For a set of 11 crystals of space group R3, a candidate with a formation energy of -0.8002 eV/atom, within 0.1000 eV/atom, was sought. The calculations were performed with the unnamed plane-wave code and PBEsol, one candidate at a time. The volume per atom of each candidate, as known from earlier calculations, is listed in the following table.

| candidate | volume per atom (Å³) |
|---|---|
| HfTiZn2O6 | 10.8 |
| TiCr3S6 | 15.8 |
| TiZn2PbO6 | 11.2 |
| Y3AlO6 | 12.5 |
| Co3PdSi4 | 11.4 |
| NbAgS3 | 20.0 |
| Y3InO6 | 13.9 |
| Mg2TiSiO6 | 9.5 |
| Ir4SiGe3 | 14.1 |
| SrSiP | 22.8 |
| ZnIn2SnO6 | 12.1 |

Among crystals of space group R3, a larger volume per atom has been found in earlier results to go mostly with a higher formation energy, and the selection was guided accordingly.

A value of -3.0936 eV/atom was obtained for the first candidate, Y3InO6. The value being below the target, the next candidate was NbAgS3, which has a larger volume per atom (20.0 Å³). It gave -0.5950 eV/atom. Since the value exceeded the target, TiCr3S6, with a smaller volume per atom of 15.8 Å³, was calculated next, yielding -0.9198 eV/atom. The search did not yield the wanted crystal. According to the rule followed and the results collected, its volume per atom should lie between 15.8 Å³ and 20.0 Å³. No candidate that remains untried has a volume per atom in this interval. The closest result was obtained for TiCr3S6, for which -0.9198 eV/atom was computed.